### The density of Sb2O5 (P2_1/c) as a function of the pressure

For Sb2O5 (P2_1/c), we look for the pressure that brings the density to 7.118 g/cm³, allowing a tolerance of 0.020 g/cm³. Each run is an r2SCAN calculation in VASP. We are restricted here to a fixed set of settings, namely 0, 2.5, 5 and 10 GPa.

We start with 2.5 GPa and obtain 6.822 g/cm³.

We know that pressure raises the density. With the current value too low, this points to 10 GPa as the next setting, and the run there gives 7.110 g/cm³.

The result is within the tolerance of the target value, so no further runs are needed. In total the search took two runs.